### GaSBr (Pmmn): adjusting strain along [010] under uniaxial stress to reach a chosen minimum direct gap

This search fixes the strain along [010] under uniaxial stress for which GaSBr (Pmmn) reaches a minimum direct gap of 1.42 eV, give or take 0.01 eV. Calculations: PBE+D3(BJ), Quantum ESPRESSO. The only settings we can calculate are -3.6, -2.4, -1.2 and 0 %.

Starting point 0 %. Result: 1.48 eV.

Since the first run already uses an extreme setting and its value is too high, the search can only move one way. -1.2 % is next and gives 1.42 eV.

That is within the tolerance. The search takes two runs in total.